The search asks which of 12 crystals of space group P3m1 that contain nitrogen has a density of 8.8 g/cm³, within 0.2 g/cm³. The density is calculated with PBEsol in VASP, one candidate at a time.

For every candidate, the mean atomic mass is known in advance and is listed in the following table.

| candidate | mean atomic mass (u) |
|---|---|
| Ti2Nb3WN6 | 53.5 |
| TaNbVN3 | 61.1 |
| Al2Ga4As3N3 | 50.0 |
| In2SbN | 91.4 |
| ZrWMo4N6 | 61.9 |
| Ga2InBiN2 | 81.9 |
| ZrHfTi2Nb2N6 | 52.9 |
| Ga3InB2N6 | 35.8 |
| MgTiAlInN4 | 33.8 |
| MgCdNF | 42.4 |
| ScAl3Ga2N6 | 29.1 |
| GaB2SbN2 | 40.2 |

Among crystals of space group P3m1 that contain nitrogen, earlier results indicate that a higher mean atomic mass mostly goes with a higher density, so the search was steered by the mean atomic mass of each candidate. The search starts with ScAl3Ga2N6, whose density comes out at 4.2 g/cm³. To bring the value up, the search turns to ZrWMo4N6, which has a higher mean atomic mass of 61.9 u. Its result is 10.1 g/cm³. Drawing a straight line through the two most recent results places the target near a mean atomic mass of 54.7 u. The nearest remaining candidate is Ti2Nb3WN6 (53.5 u), which yields 8.9 g/cm³. That result matches the target of 8.8 g/cm³, so this crystal is the one that was sought.